## Na2Te (antifluorite): setting the mean nearest-neighbour distance by varying the biaxial strain in the (001) plane

At which biaxial strain in the (001) plane does the mean nearest-neighbour distance of Na2Te (antifluorite) come to 3.146 Å, within 0.002 Å? This was determined from PET-OMat-S calculations in UPET. The available settings are limited to -2.4, -1.6, -0.8 and 0 %.

At 0 %, a value of 3.176 Å is obtained. The value so far is too high. Since stretching a crystal usually moves its atoms apart, the next run uses -1.6 %, which gives 3.157 Å.

The linear estimate based on the last two points is about -2.53 %. Since -2.4 % is the nearest setting that can be used, it was run next and yields 3.146 Å. That lies within the tolerance, and no further runs were needed.

The table below lists every run mentioned above, in the sequence in which the runs were made.

| strain (%) | mean nearest-neighbour distance (Å) |
|---|---|
| 0 | 3.176 |
| -1.6 | 3.157 |
| -2.4 | 3.146 |